I ask which of 12 crystals of space group Fm-3m has a band gap of 5.3 eV, within 0.2 eV, and calculate the band gap for one candidate at a time with HSE06 in VASP. The structures used here had been relaxed beforehand with r2SCAN, not with the method of the calculations themselves. For every candidate I already have the mean atomic mass, as the following table shows.

| candidate | mean atomic mass (u) |
|---|---|
| La2MnAlSe6 | 83.36 |
| AlCu3 | 54.41 |
| GeF3 | 32.41 |
| Sr2ScNbO6 | 40.91 |
| Sr2ZrSnO6 | 48.12 |
| Cs2AgBiBr6 | 106.21 |
| Sr2LaNbO6 | 50.30 |
| Cs2SnI6 | 127.33 |
| Na3InF6 | 29.78 |
| Ba2TiTaO6 | 59.95 |
| Rb2PtI6 | 125.27 |
| Ba2ZnWS6 | 71.62 |

I choose candidates with the help of earlier results for crystals of space group Fm-3m: in these, the mean atomic mass and the band gap mostly move in opposite directions, so a higher mean atomic mass points to a smaller band gap.

Ba2ZnWS6 comes first and gives 0.4 eV. Since the result lies below the target, I choose a candidate with a lower mean atomic mass. It is GeF3 (32.41 u), and the result is 5.2 eV. This crystal fits 5.3 eV, and it ends the search after two runs.